Using WC in SIESTA 5.4.2, we searched for the pressure that brings the lattice parameter c of BaPbH6 (R-3m) to 6.79 Å, with a tolerance of 0.02 Å. The calculations could only be carried out at 0, 4, 8, 12 and 16 GPa, so the answer has to be read from these settings.

Our starting point was 0 GPa, where the calculation gave 6.94 Å. The value obtained so far was too high, and since pressure usually shortens the lattice parameters, the search moved to 4 GPa, which gave 6.79 Å. This lies within the tolerance, so the search ended here after two runs.